# Share of Te replaced by Se as a control on the lattice parameter c of SnSb2Te4 (C2/m)

We ask at which share of Te replaced by Se the lattice parameter c of SnSb2Te4 (C2/m) reaches 14.037 Å, within 0.020 Å, and answer this with calculations using rev-vdW-DF2 in VASP. We restrict the runs to 0, 8.3, 41.7 and 75 %, and no intermediate settings are computed.

A first run at 0 % returns 14.088 Å. With the first run at the edge of the range and its value too high, every remaining candidate lies on one side. The search turns to 8.3 % and obtains 14.032 Å. With this result inside the tolerance, the search concludes. Interpolation between the runs puts exactly 14.037 Å at about 7.56 %.